**ScBN2 (Cm): finding the biaxial strain in the (001) plane that gives a chosen band gap**

We seek the biaxial strain in the (001) plane at which the band gap of ScBN2 (Cm) comes to 1.110 eV, within 0.020 eV. Each run is a calculation with PBE in SIESTA 5.4.2. Runs are possible at -2, -1, 0, +1 and +2 % and at no other setting.

A first calculation at 0 % gives 1.023 eV. With the value below the target, a probe at -1 % follows. It returns 0.932 eV. A linear estimate from the last two runs puts the target near +1.0 %. We run at +1 %, the closest available setting, and obtain 1.103 eV. With this result the target is met within the tolerance. In total the search took three runs.